Biaxial strain in the (001) plane needed for a chosen volume per atom in Al4Co15 (P4/mmm)

The question is which biaxial strain in the (001) plane gives Al4Co15 (P4/mmm) a volume per atom of 11.12 Å³, within 0.01 Å³. It was answered by calculations with PBEsol in VASP 6.6.1. Bear in mind that we can only look at -3, -2, -1 and 0 %, since those are the settings for which runs can be done here.

At 0 %, the starting point, the result is 11.21 Å³. The value so far is too high. Since stretching a crystal usually gives it more volume, the next setting to try is -2 %, which gives 11.17 Å³.

Still short of the target, though in the right direction. A run further along, at -3 %, yields 11.12 Å³. That is close enough to the target of 11.12 Å³, and the search ends.

For reference, here are the runs from this entry in the order in which they were done.

```
strain (%)  volume per atom (Å³)
0                          11.21
-2                         11.17
-3                         11.12
```